We search for the share of Pd replaced by Au that brings the bulk modulus of Pd (fcc) to 161.6 GPa ± 1.0 GPa. All runs use PBE in the unnamed plane-wave code. The choice of setting is limited to 0, 25, 50, 75 and 100 %.

A first calculation at 0 % yields 168.9 GPa. The starting setting was at the edge of the range, and its value is too high. So the search can only move one way. Next is 25 %, with a result of 161.4 GPa. This value is within the tolerance of the target. The search took two runs in total.